# Finding a crystal with a chosen band gap among crystals that contain lithium

Search over 10 crystals that contain lithium for a band gap of 6.18 eV, within 0.20 eV. One mBJ calculation per candidate, run in VASP. Geometry relaxation was done separately, with PBEsol. Each candidate's mean atomic mass is known in advance, as follows:

\begin{tabular}{lrr}
\hline
candidate & structure & mean atomic mass (u) \\
\hline
Li2CO3 & C2/c & 12.3 \\
LiAl5O8 & Pmna & 19.3 \\
K3LiGe4 & Pnma & 51.8 \\
KLiO2 & P6\_3/mmc & 19.5 \\
LiAsF6 & R-3 & 24.5 \\
LiCu7O4 & C2/m & 43.0 \\
LiTaO3 & R-3 & 47.2 \\
Cs2LiIrC6N6 & Fm-3m & 38.8 \\
LiNbO3 & R3c & 29.6 \\
NaLiIn4Ag2S8 & C2 & 60.1 \\
\hline
\end{tabular}

In earlier results for crystals that contain lithium, mean atomic mass and band gap mostly move in opposite directions: a higher mean atomic mass goes with a smaller band gap. The next candidate is chosen on that basis. First candidate: NaLiIn4Ag2S8, band gap 2.24 eV. Too low, so a crystal with a lower mean atomic mass is next: Cs2LiIrC6N6 (mean atomic mass 38.8 u). It gives 6.10 eV. That is within the tolerance around the target of 6.18 eV, so this crystal is the answer. The search took two runs.